The search described below seeks the biaxial strain in the (001) plane at which GeSnN2 (Ima2) has a volume per atom of 13.691 Å³, within 0.020 Å³, with every run done with vdW-DF-C09 in SIESTA. Runs are available at -2.25, -1.5, -0.75 and 0 % and at no other settings, which means the setting in question can only be one of these.

At −0.75 %, the first value obtained is 14.032 Å³. It is known that stretching a crystal usually gives it more volume. With the current value too high, this pointed the search toward −1.5 %, and the run there gave 13.866 Å³. A straight line through the last two runs reaches the target at about −2.29 %, so the nearest available setting, −2.25 %, is taken next and gives 13.700 Å³. This lies within the tolerance, so the search ends here after three runs.